Screening of crystals of space group Amm2 that contain ruthenium for a target net spin moment per atom

Which of 8 crystals of space group Amm2 that contain ruthenium has a net spin moment per atom of 0.8 μB, to within 0.1 μB, is determined by calculating one candidate after another with PBEsol in GPAW. The density of states near the Fermi level of each candidate, known from earlier calculations, is listed in the following table.

<table>
<tr><th>candidate</th><th>DOS within 0.2 eV of the Fermi level (states/eV per atom)</th></tr>
<tr><td>Co3Pd2RuSi3</td><td>0.873</td></tr>
<tr><td>RuPbSO3</td><td>0.707</td></tr>
<tr><td>Co5Ru</td><td>1.159</td></tr>
<tr><td>Zr2VRu3Si3</td><td>0.631</td></tr>
<tr><td>RuPbTeO3</td><td>0.554</td></tr>
<tr><td>CoIr3Ru2</td><td>1.080</td></tr>
<tr><td>Co4NiRu3</td><td>1.175</td></tr>
<tr><td>Co3PtRu2Si3</td><td>1.006</td></tr>
</table>

The choice of the next candidate was guided by earlier results for crystals of space group Amm2 that contain ruthenium, according to which the net spin moment per atom mostly rises with the density of states near the Fermi level. The first candidate is Co3Pd2RuSi3, for which a net spin moment per atom of 0.2 μB is obtained. This result is too low, so a crystal with a higher density of states near the Fermi level is taken next: Co4NiRu3, with a density of states near the Fermi level of 1.175 states/eV per atom. It gives 0.7 μB. This is within the tolerance of the target, 0.8 μB, and this crystal is therefore identified as the one sought. The search ended after two runs.